For Ta (bcc), we vary the pressure until the Fermi velocity matches 6.38 ×10⁵ m/s within 0.03 ×10⁵ m/s. All runs use PBE in GPAW 26.7.0. The available settings are limited to 0, 4, 8, 12 and 16 GPa.

The first run, at 0 GPa, gives 5.85 ×10⁵ m/s. Because the first run already sits at the end of the available range and its result is too low, the search continues on the one remaining side with 8 GPa, which yields 6.12 ×10⁵ m/s. A straight line through the last two runs reaches the target at about 15.7 GPa. The nearest available setting is 16 GPa, which gives 6.38 ×10⁵ m/s. The search ends at 16 GPa, which gives 6.38 ×10⁵ m/s and thus meets the target.

The table below lists all runs described above in the order in which we performed them.

```
pressure (GPa)  mean Fermi velocity (×10⁵ m/s)
0                                         5.85
8                                         6.12
16                                        6.38
```